We search for the biaxial strain in the (001) plane that brings the mean nearest-neighbour distance of ZrTi2Pb3O9 (P4mm) to 2.021 Å, allowing 0.003 Å, using PBEsol in VASP. We can run the calculation at -3, -1.5, 0, +1.5 and +3 %, but not at any other setting.

The search begins at 0 %, which gives 2.044 Å. The value so far is too high. Since stretching a crystal usually moves its atoms apart, the next run moves to −3 %. It gives 2.019 Å. With this, the target is met and the search is complete. Between the calculated points, 2.021 Å itself would fall at roughly −2.76 %.